We search 11 crystals of space group R3m for one with a maximum zone-centre phonon frequency without LO shift of 667.6 cm⁻¹, within 20.0 cm⁻¹, and calculate each candidate in turn with SevenNet-0 in SevenNet.

Previous calculations supply the mean nearest-neighbour distance for all candidates. We list them here.

| candidate | mean nearest-neighbour distance (Å) |
|---|---|
| ZrHfGe2O6 | 2.02 |
| Si5Ge2Pb | 2.41 |
| SiGe9 | 2.46 |
| VSn3TeS7 | 2.51 |
| Zn4HgS5 | 2.37 |
| NaSbSeO | 2.58 |
| YSc2Ga2N5 | 2.22 |
| LiScTe2 | 2.75 |
| Co2CuAg | 2.49 |
| MnZnS2 | 2.37 |
| GaAuTeSe | 2.54 |

Among crystals of space group R3m, a larger mean nearest-neighbour distance mostly goes with a lower maximum zone-centre phonon frequency without LO shift, according to earlier results. This guides which candidate we try.

1. Our first calculation, for Zn4HgS5, yields 303.5 cm⁻¹.
2. The value falls short, and ZrHfGe2O6 (mean nearest-neighbour distance 2.02 Å, which is smaller) comes next, giving 738.6 cm⁻¹.
3. We need a lower result, so we take YSc2Ga2N5, with a larger mean nearest-neighbour distance of 2.22 Å. The calculation gives 656.6 cm⁻¹.

That makes this crystal the one we want, and we stop here.